We sought which of 11 crystals of space group Cm has a transverse speed of sound of 4.94 km/s, within 0.10 km/s, calculating the transverse speed of sound one candidate at a time with PBE in Quantum ESPRESSO. For each candidate, the table below gives the volume per atom obtained in earlier calculations.

```
candidate     volume per atom (Å³)
B4PN3                        7.346
CsRbNa2H4O4                 18.616
Al4AsP3                     21.495
Al4SbAs2P                   24.345
AlGaInP3                    22.505
MgZn4CdO6                   12.998
NaSiGeN3                    11.673
NaLi2C3N3O3                 12.698
NaLiSi2Ge2N6                11.316
LiSiGeN3                    10.650
YAlGaN3                     13.100
```

The choice among the candidates is guided by earlier results for crystals of space group Cm, in which a larger volume per atom mostly came with a lower transverse speed of sound.

We began with AlGaInP3, whose transverse speed of sound comes out as 3.35 km/s.

With the result below the target, we turned to CsRbNa2H4O4, whose volume per atom of 18.616 Å³ is smaller, and found 1.37 km/s.

The result for CsRbNa2H4O4 runs counter to the rule of thumb and lies further from the target, so the volume per atom does not settle the matter by itself. As the result is too low, B4PN3 was taken next because of its smaller volume per atom, 7.346 Å³, and it gives 8.89 km/s.

On a linear estimate from the two most recent results, the target corresponds to a volume per atom near 13.266 Å³. The closest remaining candidate is YAlGaN3, at 13.100 Å³. Its result is 3.72 km/s.

A linear estimate from the last two results places the target near a volume per atom of 11.742 Å³. The closest remaining candidate is NaSiGeN3, with 11.673 Å³. It gives 4.92 km/s.

The search therefore ends with this crystal, which is the one that was sought.